## Setting shear strain between [11-20] and [1-100] to obtain a target mean nearest-neighbour distance for MoS2 (P6_3/mmc)

For MoS2 (P6_3/mmc), the shear strain between [11-20] and [1-100] was sought at which the mean nearest-neighbour distance equalled 2.394 Å to within 0.001 Å. The runs used vdW-DF-C09 in SIESTA. Only the settings 0, +1.8, +3.6 and +5.4 % were available for the runs.

The search began at +1.8 %, which gave 2.403 Å. The value was above the target. Since one run gave no direction, a second run followed at +5.4 %, giving 2.390 Å.

From the last two runs, a linear estimate placed the target near +4.3 %. The nearest available setting, +3.6 %, gave 2.397 Å. The workflow stopped without success. Neither +3.6 % nor +5.4 %, adjacent among the available settings, gave a result within the tolerance, although the target of 2.394 Å lay between them. +3.6 % was the closer, giving 2.397 Å. A linear estimate put the matching setting at about +4.4 %.